Screening single layers for a target ionisation energy

Among 9 single layers, we look for one with an ionisation energy of 5.021 eV, within 0.030 eV. The ionisation energy is calculated with HSE06 in VASP for one candidate after another. Before these calculations, the structures were relaxed with a different method, rVV10.

The band gap of each candidate is known from earlier calculations and is listed below.

| candidate | band gap (eV) |
|---|---|
| HfIn2Se3 | 1.02 |
| SnS | 2.16 |
| GeS | 2.45 |
| GeSnBi4Te8 | 1.06 |
| Bi4Se3S3 | 1.65 |
| BAs | 1.20 |
| BN | 5.65 |
| WTe2 | 1.49 |
| Sb4Se3S3 | 1.38 |

We let earlier results for single layers guide the choice. In those, a larger band gap mostly came with a higher ionisation energy.

The first candidate is BN, and its ionisation energy comes out as 6.655 eV. Too high, then, and so the next candidate should have a smaller band gap. We take SnS (2.16 eV) and find 5.040 eV. The search is finished, since this crystal comes close enough to 5.021 eV. It took two runs.